This part of the work searches over biaxial strain in the (100) plane for Co3NiSi4 (P2_1) until its density matches 6.162 g/cm³ to within 0.020 g/cm³, using PBE calculations in GPAW. We can carry out the calculations at 0, +1.5, +3 and +4.5 %, and at no other settings.

Starting from 0 %, we get 6.522 g/cm³.

Our current value is too high, and stretching a crystal usually lowers its density. That tells us which side to search, so the next setting was +1.5 %, giving 6.409 g/cm³.

Drawing a straight line through the last two results puts the target near +4.8 %. We ran the closest available setting, +4.5 %, and got 6.172 g/cm³.

This meets the target of 6.162 g/cm³ within the tolerance, and the search is finished.